Here we search for the strain along [010] under uniaxial stress that gives VAlAs2I2 (Cm) a density of states near the Fermi level of 0.33 states/eV per atom, with a tolerance of 0.01 states/eV per atom, by running PBE+D3(BJ) calculations in GPAW. Runs are available at -4.5, -3, -1.5 and 0 % and at no other settings.

To begin, we try 0 %. The result is 0.30 states/eV per atom. The value from the first run, made at the end of the range, is too low. The remaining settings all lie on one side, so -3 % comes next. It yields 0.38 states/eV per atom.

Drawing a straight line through the last two results, we expect the target near -1.1 %. We run at -1.5 %, the closest setting we can use, and get 0.33 states/eV per atom. That result is close enough to 0.33 states/eV per atom, and we can stop.